# Screening crystals that contain calcium for a given maximum lasting d-shell moment

Which of 9 crystals that contain calcium has a maximum lasting d-shell moment of 3.1 μB, within 0.2 μB? The maximum lasting d-shell moment is calculated with PBEsol+DMFT in w2dynamics 1.1.5 on the bands of Quantum ESPRESSO 7.5, one candidate at a time. Structural relaxation was done first, with PBEsol, and the calculations here were run on the resulting structures. DMFT describes the paramagnet at 600 K.

Here are the maximum instantaneous d-shell moments of all candidates, taken from earlier calculations.

```
candidate          max. instantaneous moment of a d shell (μB)
CaTiN2 (I-42d)                                            1.38
CaLa2MnO6 (R-3)                                           3.15
CaCoNiSi2 (I-4m2)                                         1.37
CaMnAsF (P4/nmm)                                          4.43
CaMn2Bi2 (P-3m1)                                          3.94
CaMn2Sb2 (P-3m1)                                          3.72
CaMoO3 (I4/mcm)                                           1.79
CaCo2Si2 (I4/mmm)                                         1.35
CaMn2P2 (P-3m1)                                           2.53
```

The choice is guided by a trend seen earlier for crystals that contain calcium. Those with a larger maximum instantaneous d-shell moment mostly show a larger maximum lasting d-shell moment.

The search begins with CaTiN2, whose maximum lasting d-shell moment is 0.0 μB.

The result is too low. We move to a crystal with a larger maximum instantaneous d-shell moment, CaMn2Sb2 (3.72 μB), which gives 3.6 μB.

The linear estimate from the last two results is a maximum instantaneous d-shell moment of about 3.40 μB. The closest remaining candidate is CaLa2MnO6 (3.15 μB). It gives 3.0 μB.

That matches the target 3.1 μB within the tolerance, and the search ends after three runs.